## Finding the share of Al replaced by In that gives Al6SbAs3P2 (Cm) a chosen lattice parameter a

I want to find the share of Al replaced by In at which Al6SbAs3P2 (Cm) has a lattice parameter a of 7.02 Å, within 0.03 Å. For this I use PET-MAD-S 1.6 in UPET 0.3.1. Runs are possible at 0, 16.7, 66.7, 83.3 and 100 %, and at no other settings.

Starting at 100 %, I find 7.45 Å. My first run used a setting at one end of the range, and the value came out too high. That leaves settings on one side only, so I try 66.7 % next, which gives 7.27 Å. The linear estimate from the last two runs is about 20 %. The nearest setting I can use is 16.7 %, and there I obtain 7.04 Å. That meets the target 7.02 Å within the tolerance, and I stop.

All the runs I went through are set out below in the order in which they were done.

```
share replaced (%)  a (Å)
100                  7.45
66.7                 7.27
16.7                 7.04
```